# HfWO5 (Pm): finding the biaxial strain in the (100) plane that gives a target volume per atom

To find the biaxial strain in the (100) plane at which HfWO5 (Pm) has a volume per atom of 14.33 Å³, within 0.03 Å³, a series of PBE calculations was run in VASP. Runs can be performed at -1.5, -0.75, 0, +0.75 and +1.5 %, and at no settings in between.

Starting from 0 %, the first result is 14.05 Å³.

At this point the result is too low. It is known that stretching a crystal usually gives it more volume. This points the search toward +0.75 %, where the value is 14.19 Å³.

From the last two runs, a linear estimate puts the target at about +1.50 %. The closest setting available is +1.5 %, and there the result is 14.34 Å³.

This meets the target of 14.33 Å³ within the tolerance, so the search stops after three runs.